Crystals of two elements screened by product of resistivity and mean free path

This search looked among 11 crystals of two elements for one with a product of resistivity and mean free path of 10.75 ×10⁻¹⁶ Ω m², within 0.20 ×10⁻¹⁶ Ω m². Candidates were calculated one after another using r2SCAN in the unnamed plane-wave code. Before these calculations, all structures were relaxed with PBEsol.

The table below lists the Fermi velocity of the candidates, taken from earlier calculations.

```
candidate,structure,mean Fermi velocity (×10⁵ m/s)
ScPt,CsCl type,8.5
Ba2N,R-3m,3.0
CoSi2,fluorite,8.0
TaW3,Cu3Au type,3.6
TaCo3,Cu3Au type,3.1
InPd,CsCl type,11.4
TiH2,fluorite,2.0
TiAl,CsCl type,3.2
CuAu,P4/mmm,11.8
ScZn,Fd-3m,2.1
VAl2,P6/mmm,2.5
```

For crystals of two elements, earlier results indicated that the product of resistivity and mean free path is mostly smaller where the Fermi velocity is higher. This was used to pick candidates.

First, InPd was calculated, giving 8.94 ×10⁻¹⁶ Ω m². This was too low, so a crystal with a lower Fermi velocity came next: ScPt, with a Fermi velocity of 8.5 ×10⁵ m/s. It gave 7.38 ×10⁻¹⁶ Ω m². The result for ScPt moved away from the target, against the rule of thumb, so the Fermi velocity was not all that mattered. The search continued. Since the value was too low, CoSi2 was calculated next, as its Fermi velocity of 8.0 ×10⁵ m/s was lower. The result was 9.31 ×10⁻¹⁶ Ω m². To raise the value, a lower Fermi velocity was needed. TaW3, with a Fermi velocity of 3.6 ×10⁵ m/s, came next and gave 5.56 ×10⁻¹⁶ Ω m². TaW3 did not follow the rule of thumb, and its result lay further from the target. The Fermi velocity was thus not all that counted, and the search went on. Since the value was too low, TiH2 was calculated next, as its Fermi velocity of 2.0 ×10⁵ m/s was lower. The result was 10.72 ×10⁻¹⁶ Ω m². This was the crystal that had been looked for, and the search ended after five runs.